Search for the biaxial strain in the (100) plane that gives LaYNb2O8 (P2) a target volume per atom

For LaYNb2O8 (P2), the biaxial strain in the (100) plane is varied until the volume per atom equals 13.26 Å³ within 0.02 Å³. All runs use PET-OMat-S in UPET. Runs can be performed at the following settings only: -0.75, 0, +0.75 and +1.5 %.

At +0.75 %, the first result is 13.50 Å³. The value so far is too high. Since stretching a crystal usually gives it more volume, 0 % was run next. It gave 13.38 Å³.

A straight line through the two latest results meets the target at about −0.75 %. The setting −0.75 % is taken as nearest and gives 13.25 Å³. With this, the target of 13.26 Å³ is matched within the tolerance. The search ends here.

The runs are collected in the following table, in the order in which they were carried out.

| strain (%) | volume per atom (Å³) |
|---|---|
| 0.75 | 13.50 |
| 0 | 13.38 |
| −0.75 | 13.25 |